### Searching among crystals that contain cadmium for a crystal with a chosen bulk modulus

Calculations at the SevenNet-l3i5+D3(BJ) level in SevenNet are used here to find, one by one, which of 14 crystals that contain cadmium has a bulk modulus of 126 GPa, within 4 GPa.

From earlier calculations, volume per atom is already known for each candidate:

| candidate | structure | volume per atom (Å³) |
|---|---|---|
| MgZn3CdO5 | R3m | 12.91 |
| MgZn4CdTe6 | Cm | 30.21 |
| ZnCdSe2 | R3m | 25.63 |
| Be3Cd3Se5S | P3m1 | 21.75 |
| Li6CdBr8 | Fm-3m | 21.61 |
| Cs3CdCl5 | I4/mcm | 35.72 |
| Cs2ZnCdO3 | Pc | 19.17 |
| MgCdSn2O6 | R3 | 12.31 |
| CdSe | wurtzite | 28.79 |
| CdS | wurtzite | 25.28 |
| Mg4CdO5 | Immm | 10.24 |
| Cd3HgTe2Se2 | P3m1 | 31.83 |
| CdSe | zinc blende | 28.73 |
| CdAg2GeSe4 | I-42m | 26.20 |

For crystals that contain cadmium, earlier results indicate that bulk modulus mostly falls where volume per atom is larger. The search uses this to pick candidates.

Starting with ZnCdSe2, the calculation gives 54 GPa. Since the result is too low, MgCdSn2O6 is chosen next for its smaller volume per atom of 12.31 Å³, and it gives 139 GPa. Next, MgZn3CdO5 is chosen, since its volume per atom of 12.91 Å³ lies nearest to the 14.35 Å³ given by a straight line through the last two results. It gives 127 GPa. At 127 GPa, MgZn3CdO5 lies within the tolerance, so the search ends after three runs.